## Matching a wanted change in volume per atom among sodium-doped crystals

Here the aim is to find, among 13 sodium-doped crystals, one with a change in volume per atom of 2.13 %, within 0.20 %. The calculations use PBEsol in VASP and cover one candidate at a time.

Earlier calculations give the distance to the site's neighbours for every candidate. They are listed below.

| candidate | crystal structure | defect | mean distance to neighbours (Å) |
|---|---|---|---|
| Pb6Te5Se | P-3m1 | Na-doped, cell of 36 atoms | 3.157 |
| Mg3CdF8 | Cmcm | Na-doped, cell of 24 atoms | 2.207 |
| CsRb3H4 | Pm-3m | Na-doped, cell of 32 atoms | 2.697 |
| ZnO | wurtzite | Na-doped, cell of 36 atoms | 2.193 |
| HfTi2N3 | P-3m1 | Na-doped, cell of 24 atoms | 2.255 |
| SrZrPI | R3m | Na-doped, cell of 28 atoms | 2.819 |
| Sr2TiNbO6 | I4/m | Na-doped, cell of 30 atoms | 2.808 |
| GaN | wurtzite | Na-doped, cell of 36 atoms | 2.226 |
| Si2N2O | Cmc2_1 | Na-doped, cell of 30 atoms | 2.334 |
| K3Au3Sb2 | R-3m | Na-doped, cell of 32 atoms | 3.574 |
| MgHgTe2 | R3m | Na-doped, cell of 28 atoms | 2.950 |
| LiNbO2 | P6_3/mmc | Na-doped, cell of 32 atoms | 2.202 |
| KNi2Se2 | I4/mmm | Na-doped, cell of 25 atoms | 3.572 |

Among sodium-doped crystals, the distance to the site's neighbours and the change in volume per atom mostly move in opposite directions. So a larger distance to the site's neighbours points to a smaller change in volume per atom. This guides the next choice. First, Na-doped CsRb3H4 is calculated. The result is -4.67 %. Since this is too low, Na-doped LiNbO2 is chosen next. Its distance to the site's neighbours, 2.202 Å, is smaller. It gives 2.23 %. This is the crystal that was looked for. The search ends here.